The share of As replaced by Sb is varied until the density of GaIn3As3P (Pmm2) lies within 0.009 g/cm³ of 5.335 g/cm³. The density is obtained with PET-OMAD-S in UPET. Only the settings 0, 33.3, 66.7 and 100 % are available for calculation.

A first calculation at 66.7 % gives 5.457 g/cm³. The result is above the target. A second run at 33.3 % is needed to find the direction. It gives 5.407 g/cm³.

A larger step in the same direction is needed. The run at 0 % gives 5.329 g/cm³. The target is met within the tolerance. The search ends with this run. An interpolation between the runs gives about 2.6 % for exactly 5.335 g/cm³.